Problem: from 10 crystals of space group R3m that contain lead, find a crystal with a minimum optical phonon frequency of 23.38 cm⁻¹ (tolerance 1.00 cm⁻¹). The minimum optical phonon frequency is computed with PBE in CP2K for one candidate at a time.

The table below gives the bulk modulus of every candidate, taken from earlier calculations.

| candidate | bulk modulus (GPa) |
|---|---|
| SnPb3 | 28 |
| GePb2C | 47 |
| GeSnPb2 | 33 |
| CdPbTeSe | 44 |
| Si6SnPb | 65 |
| SnPbSeS | 41 |
| CdPbTeS | 42 |
| SiPb3 | 32 |
| SiGePb2 | 38 |
| SiSn2Pb | 38 |

Among crystals of space group R3m that contain lead, earlier results show a common trend: the higher the bulk modulus, the higher the minimum optical phonon frequency, in most cases. This trend directs the search.

The calculation for SiSn2Pb, the first candidate, gives a minimum optical phonon frequency of 35.32 cm⁻¹. The last value is too high. Choosing a lower bulk modulus leads to SnPb3, with a bulk modulus of 28 GPa, which gives 19.28 cm⁻¹. The last two points, taken on a straight line, give about 31 GPa as the bulk modulus for the target. The nearest remaining crystal is SiPb3, at 32 GPa, and it yields 22.82 cm⁻¹. Since this value is within the tolerance of the target, the crystal is the one sought, found after three runs.